Goal: an elastic constant C33 of 228.38 GPa, to within 8.00 GPa. The candidates are 8 crystals that contain potassium. LDA calculations in GPAW are run for one at a time. The formation energy of every candidate is known from earlier calculations. Here they are.

```
candidate,formation energy (eV/atom)
CsKHI (P4mm),-0.984
KYO2 (R-3m),-3.122
KLaO2 (R-3m),-2.916
KScO2 (R-3m),-3.136
KNbO2 (P6_3/mmc),-2.532
KAuCl4 (I4/mcm),-1.059
KSnBi (P6_3mc),-0.295
KSnP (P6_3mc),-0.406
```

We can use a trend here. Earlier results for crystals that contain potassium show that the elastic constant C33 is mostly lower where the formation energy is higher. This points to the next candidate.

The first candidate is KYO2. Its elastic constant C33 comes out at 158.94 GPa.

Too low. We move to a lower formation energy and pick KScO2 (-3.136 eV/atom). The result is 227.85 GPa.

Close enough. This is the crystal with a result near 228.38 GPa, and no more candidates are needed.